# Finding the strain along [001] under uniaxial stress at which LaRu4Sb12 (Im-3) reaches a given mean nearest-neighbour distance

At what strain along [001] under uniaxial stress does the mean nearest-neighbour distance of LaRu4Sb12 (Im-3) reach 2.6628 Å, to within 0.0005 Å? We answer this with calculations using PET-OMAD-S in UPET. The setting cannot be varied freely here, because results can be obtained at -0.75, 0, +0.75 and +1.5 % and at no other values.

At +0.75 %, the starting point, the result is 2.6610 Å. At this stage the value is too low. It is known that stretching a crystal usually moves its atoms apart, and so the setting +1.5 % should bring the value closer to the target. The run gives 2.6625 Å. The result lies within the tolerance, and the search for 2.6628 Å is complete after two runs.